### Finding the biaxial strain in the (0001) plane at which AlGaIn2O6 (R3) reaches a target band gap

This search varies the biaxial strain in the (0001) plane for AlGaIn2O6 (R3) until its band gap comes within 0.02 eV of 2.09 eV. Each run uses PBE+D3 in CP2K. All structures were relaxed with PBEsol before these calculations. Runs are possible only at 0, +0.8, +1.6 and +2.4 %.

Starting at +0.8 %, the calculation returns 1.99 eV. The value is too low. To learn which way it moves, we run at +2.4 % as well and obtain 1.76 eV. By a straight line through the two latest runs, the target falls at about +0.10 %. The closest setting, 0 %, yields 2.10 eV. With this result inside the tolerance, the search ends. It takes three runs in all.